Finding a wanted maximum zone-centre phonon frequency without LO shift among crystals of space group Pm

Which of 11 crystals of space group Pm has a maximum zone-centre phonon frequency without LO shift of 1055.5 cm⁻¹, within 30.0 cm⁻¹? You calculate the maximum zone-centre phonon frequency without LO shift for one candidate at a time with PET-OMAD-S+D3(BJ) in UPET.

Previous calculations supply the mean nearest-neighbour distance of all candidates, listed below.

```
candidate       mean nearest-neighbour distance (Å)
Mo4Te3Se2S3                                   2.475
ZrSi5N8                                       1.745
CrWO6                                         1.677
WMoSe2S2                                      2.422
ScAl3B4N8                                     1.638
Si5PbN8                                       1.760
Ta3SbO10                                      1.921
Al2In4B2Sb3As5                                2.349
WSnO5                                         1.895
GeSn5N8                                       1.970
Mo4Te5S3                                      2.511
```

For crystals of space group Pm, previous calculations show that mean nearest-neighbour distance and maximum zone-centre phonon frequency without LO shift mostly move in opposite directions. A larger mean nearest-neighbour distance thus points to a lower maximum zone-centre phonon frequency without LO shift, and we choose accordingly.

First you compute Mo4Te5S3 and get 402.5 cm⁻¹.

The value is too low. Next is Si5PbN8, whose mean nearest-neighbour distance of 1.760 Å is smaller, and the result is 1004.4 cm⁻¹.

A straight line through the last two results puts the target at a mean nearest-neighbour distance of about 1.696 Å. Of the candidates left, CrWO6 comes nearest with 1.677 Å, and it gives 1050.0 cm⁻¹.

The value is close enough to 1055.5 cm⁻¹, so this crystal is the answer.